### Search over shear strain between [0001] and [11-20] for a chosen band gap of BaTiO3 (R3m)

Using LDA in Quantum ESPRESSO, I search for the shear strain between [0001] and [11-20] that gives BaTiO3 (R3m) a band gap of 2.242 eV, with a tolerance of 0.010 eV. The crystal structures used here had been relaxed beforehand with PBE. The workflow only runs at a fixed set of settings, so I can choose among 0, +1.5, +3 and +4.5 % and no other values.

I start at 0 %, which gives 2.539 eV.

Because the first run, at the end of the range, gave a value that was too high, I could only move in one direction. I chose +1.5 % and obtained 2.457 eV.

A linear estimate from the last two runs puts the target near +5.4 %, so I run at +4.5 %, the closest setting available. It gives 2.249 eV.

With that, the target is met and no further runs are needed.

The table below lists every run described above, in the order I made them.

```
strain (%),band gap (eV)
0,2.539
1.5,2.457
4.5,2.249
```